### Biaxial strain in the (001) plane and the volume per atom of Ba2SrTi3O9 (Cmmm)

Question: at which biaxial strain in the (001) plane does the volume per atom of Ba2SrTi3O9 (Cmmm) reach 12.983 Å³, within 0.010 Å³? Calculations with MACE-MPA-0 in MACE answer it. The calculations can be done at -0.5, 0, +0.5 and +1 % and at no other setting.

First run: +0.5 %, giving 12.903 Å³. Because stretching a crystal usually gives it more volume and the current value is too low, the next setting to try is +1 %. This yields 12.984 Å³. The target was 12.983 Å³. This result is within the tolerance, so the search ends.